Finding a target mean nearest-neighbour distance among crystals that contain cobalt

Target: a mean nearest-neighbour distance of 2.034 Å, within 0.030 Å, among 13 crystals that contain cobalt. Calculations are PBE in GPAW, one candidate per run. Known beforehand for all candidates: the mean atomic mass, as follows.

```
candidate   structure  mean atomic mass (u)
Y2CoSn8        P4/mmm                107.86
CoPdRuSi6        I4mm                 48.33
CoPdSeO           R3m                 65.08
Nb4CoP         P4/mcc                 76.92
TiAl2CoNi2       P3m1                 46.36
Fe3Co2Pt       P4/mmm                 80.08
CoPtSiGe       Pmc2_1                 88.68
LiScCoH5       P4/nmm                 14.48
CoPt           P4/mmm                127.01
CoCuAs2P2         P-1                 55.71
CoSnN2           P3m1                 51.41
Na2LiCo3O6       C2/m                 27.14
CoAgRu2        P6/mmm                 92.24
```

Earlier results for crystals that contain cobalt show that those with a higher mean atomic mass mostly have a larger mean nearest-neighbour distance. I use this to choose the next candidate.

Starting with Y2CoSn8, I get a mean nearest-neighbour distance of 3.047 Å. The result is above the target, so I picked LiScCoH5, with a lower mean atomic mass of 14.48 u. Result: 1.723 Å. Linear estimate: mean atomic mass about 36.41 u. Nearest remaining: Na2LiCo3O6, 27.14 u. Result: 2.023 Å. Na2LiCo3O6 comes out at 2.023 Å, which meets the target of 2.034 Å.